For Al2Ni (CdI2 type), I searched for the biaxial strain in the (0001) plane that brings the volume per atom to 13.63 Å³ ± 0.02 Å³. All runs used r2SCAN in VASP 6.6.1. In this setup, runs are possible only at 0, +0.5, +1 and +1.5 %.

I began with a run at +0.5 %, which gave 13.52 Å³. The value so far is too low. Since stretching a crystal usually gives it more volume, I moved to +1.5 %, which gave 13.74 Å³. A straight line through the last two runs reaches the target at about +1.00 %. The nearest available setting is +1 %, which gave 13.63 Å³. The result lies within the tolerance of the target, so no further runs are needed.